This search determines the biaxial strain in the (0001) plane that brings the band gap of ZrHf2SeS5 (P3m1) to 0.512 eV (tolerance 0.020 eV). Each run is an LDA calculation in VASP. The geometries come from a prior relaxation with r2SCAN+D3(BJ). Runs are available only at -1.5, -0.75, 0, +0.75 and +1.5 %.

The search starts at 0 %, where the value is 0.408 eV. Too low, but one run gives no direction. A second run at +1.5 % yields 0.618 eV. A straight line through the last two runs reaches the target at about +0.74 %. The nearest available setting, +0.75 %, gives 0.516 eV. The result matches the target of 0.512 eV within the tolerance, so the search stops after three runs.